Using PBE in VASP, the Young's modulus was calculated for one candidate at a time, to find which of 10 crystals that contain mercury reaches 45 GPa, within 1 GPa.

Previous calculations already provide the mean nearest-neighbour distance for all candidates. They are collected in the table.

```
candidate,structure,mean nearest-neighbour distance (Å)
RbHgCl3,cubic perovskite,2.903
Mg2Hg2SeS3,P3m1,2.527
AlInHgO4,R3m,2.022
Ba2ZnHgO4,P4/mmm,2.196
Mg3HgS4,P3m1,2.483
CdHg4Te5,I-4m2,2.878
AuHg,NiAs type,2.840
LaHg,CsCl type,3.390
Cd4HgTe5,Imm2,2.867
Cs2HgPbF6,P4/mmm,2.538
```

For crystals that contain mercury, previous calculations suggest a simple rule: where the mean nearest-neighbour distance is larger, the Young's modulus is mostly lower. The next candidate is picked accordingly.

First in line is Mg3HgS4. Its Young's modulus is 49 GPa. That is too high, so a crystal with a larger mean nearest-neighbour distance comes next: Cs2HgPbF6, with a mean nearest-neighbour distance of 2.538 Å. It gives 43 GPa. Too low, so we looked for a smaller mean nearest-neighbour distance. The choice is Mg2Hg2SeS3, whose mean nearest-neighbour distance is 2.527 Å, and the result is 45 GPa. That matches the target of 45 GPa, and the search ends with this crystal.